At which thickness of a hydrogen-capped film with (001) faces does the electron affinity of SiGe2 (C2/c) reach 3.29 eV, within 0.01 eV? You answer this with HSE06@PBE calculations in GPAW 26.7.0. All calculations use geometries relaxed beforehand with r2SCAN. Only the settings 6.5, 9.7, 12.9 and 16.2 Å are available for runs.

At 16.2 Å, the first calculation yields 3.38 eV.

The first value is too high, and the setting behind it already lies at the edge of the range. The remaining candidates all lie on one side, and 12.9 Å comes next. It yields 3.33 eV.

The last step went the right way but not far enough, so the next run goes further, to 9.7 Å. It gives 3.29 eV.

With 3.29 eV at 9.7 Å, the target is met, and the search ends after three runs.